Our goal is a shear modulus of 83 GPa, within 3 GPa, among 9 crystals that contain hafnium. We compute the shear modulus of one candidate after another with PET-OMat-S in UPET 0.3.1.

We already know the formation energy of each candidate from previous calculations. The values are as follows.

```
candidate          formation energy (eV/atom)
Hf2Nb4B3C2 (C2)                       −0.6247
Hf4TiCrN6 (Cmmm)                      −1.5717
HfTaCo4Si4 (Cmmm)                     −0.6262
HfTiV2Si8 (Cm)                        −0.4073
Hf4NbCrN6 (P-3m1)                     −1.4485
Hf5TiN6 (P2/m)                        −1.7960
HfCoRuSi2 (Cmme)                      −0.7150
Hf2Ti2VSi3 (Pm)                       −0.5033
HfCo4Ge6 (I-42m)                      −0.2785
```

For crystals that contain hafnium, earlier results link a higher formation energy to a lower shear modulus in most cases. We let this steer the search.

We begin the search with Hf2Nb4B3C2 and obtain 139 GPa. That is too high, so we turn to a crystal with a higher formation energy: HfCo4Ge6, with −0.2785 eV/atom. It gives 67 GPa. A straight line through the last two results puts the target at a formation energy of about −0.3554 eV/atom. Of the candidates left, HfTiV2Si8 comes nearest (−0.4073 eV/atom), and it gives 86 GPa. This is the crystal we are looking for, so the search stops here.